Finding the pressure that gives Hf3Nb3C4 (P3m1) a target lattice parameter a

We want to find the pressure at which Hf3Nb3C4 (P3m1) has a lattice parameter a of 3.2309 Å, to within 0.0020 Å, using r2SCAN in VASP 6.6.1. Runs are only possible at the following settings: 0, 2.5, 5 and 7.5 GPa.

The first run, at 7.5 GPa, gives 3.1879 Å. Our current value is too low. Physics points the way here: pressure usually shortens the lattice parameters. Following that, we moved to 5 GPa and obtained 3.2019 Å.

Drawing a straight line through the last two results puts the target near −0.2 GPa, so we run at 0 GPa, the closest setting available, and get 3.2321 Å. With that, the result sits within the tolerance of the target, and the search closes after three runs.